**Effective electron mass as a selection criterion for crystals of four elements**

Among 9 crystals of four elements, which one has an effective electron mass of 1.649 mₑ, to within 0.010 mₑ? Candidates are calculated one after the other with r2SCAN in the unnamed code.

The following table gives the band gap of each candidate, taken from previous calculations.

```
candidate,band gap (eV)
TaNbP2O10 (P4mm),3.7
ZnAl4As4Se (R3m),1.8
Li2Al2SeS3 (C2),3.8
Al2Ga4P3N3 (C222),1.4
Ga4In4As7P (Pm),0.4
Pb8Te4SeS3 (I4/mmm),0.3
In2CdSiO6 (R-3),1.8
LiGe2BiO6 (P4/mmm),1.7
Zn3CdSe2S2 (R3m),1.8
```

The selection of candidates is guided by earlier results for crystals of four elements, in which a larger band gap mostly goes with a larger effective electron mass. The search begins with Pb8Te4SeS3. Its effective electron mass is calculated to be 0.181 mₑ. The value lies below the target. The search therefore moves to TaNbP2O10, whose band gap of 3.7 eV is larger, and obtains 1.649 mₑ. This is the crystal that was sought, and the search concludes here.